## Finding the biaxial strain in the (001) plane that gives AlNiF5 (Immm) its wanted strain normal to the plane

For AlNiF5 (Immm), we search for the biaxial strain in the (001) plane that yields a strain normal to the plane of -0.268 % within 0.040 %, running CHGNet 0.3.0 calculations in the chgnet package. We restrict the runs to -1.6, -0.8, +0.8 and +1.6 %, and no intermediate settings are computed.

The search starts at +1.6 %, where the result is -0.537 %. The current result is too low, and a crystal that is stretched in a plane usually gets thinner across it. The next run therefore uses +0.8 % and yields -0.243 %. The value now falls within the tolerance, which ends the search after two runs. Between the runs, an interpolation places the exact value of -0.268 % at about +0.868 %.